The question here is at which biaxial strain in the (10-10) plane the mean nearest-neighbour distance of Li2ICl (R-3m) reaches 2.60 Å, within 0.01 Å. We answer it with LDA calculations in VASP 6.6.1. We were able to run the calculations at -3.6, -2.4, -1.2 and 0 %, and at no other settings.

The initial setting is 0 %, and it gives 2.66 Å. With the value too high, the choice of the next setting follows from the fact that stretching a crystal usually moves its atoms apart. Accordingly, -1.2 % is tried next, and it yields 2.63 Å. Drawing a straight line through the two most recent points gives roughly -2.4 % for the target. The closest setting we can use is -2.4 %, and it yields 2.60 Å. This is within the tolerance, and the search ends with three runs in total.